# Crystals of three elements: selection by longitudinal speed of sound

This report covers a search among 11 crystals of three elements for a longitudinal speed of sound of 3.7 km/s within 0.1 km/s. Each candidate is calculated separately with PET-MAD-S 1.6 in UPET 0.3.1. For guidance, the mean atomic mass of each candidate is known and tabulated here.

| candidate | structure | mean atomic mass (u) |
|---|---|---|
| Mg3SbAs | P2/m | 53.9 |
| Hf3PtS8 | R-3m | 82.3 |
| Al5RuW2 | P4/mmm | 75.5 |
| Cu3SbTe4 | C2/m | 102.8 |
| TaV3C4 | Pm-3m | 47.7 |
| In7AsP6 | Cm | 76.0 |
| TiNbN2 | R3m | 42.2 |
| Li2AlPd | F-43m | 36.8 |
| Ta2VN3 | P-6m2 | 75.8 |
| Nb2AsP | Imm2 | 72.9 |
| Al2GaSb3 | P3m1 | 81.5 |

For crystals of three elements, earlier results link a higher mean atomic mass to a mostly lower longitudinal speed of sound. The next candidate is chosen on that basis.

The first candidate is Li2AlPd. Its longitudinal speed of sound comes out as 4.9 km/s. Above target. The next candidate, Mg3SbAs, has a higher mean atomic mass of 53.9 u and returns 4.4 km/s. A straight line through the two latest points meets the target near a mean atomic mass of 77.8 u, so In7AsP6 (76.0 u) is chosen. Result: 4.6 km/s. Against the rule of thumb, the result for In7AsP6 increased the distance to the target. Mean atomic mass does not account for everything, so further candidates are calculated. Since the result is above target, Hf3PtS8 is chosen for its higher mean atomic mass of 82.3 u. It gives 3.7 km/s. This is the crystal that was looked for, and the search ends.